The mean nearest-neighbour distance of Mg4VN4 (P-43m) as a function of biaxial strain in the (110) plane

We look for the biaxial strain in the (110) plane at which the mean nearest-neighbour distance of Mg4VN4 (P-43m) reaches 2.0582 Å, within 0.0020 Å, using PBEsol in VASP 6.6.1. The available settings are -2.4, -1.2, 0, +1.2 and +2.4 %, and runs are limited to these.

First, at 0 %: 2.0437 Å. Next comes +1.2 %, chosen because stretching a crystal usually moves its atoms apart and the value so far is too low. This run gives 2.0512 Å. Next, a linear estimate: about +2.3 %. The nearest available setting is +2.4 %, and it gives 2.0590 Å. That is close enough to the target of 2.0582 Å, and the search stops here.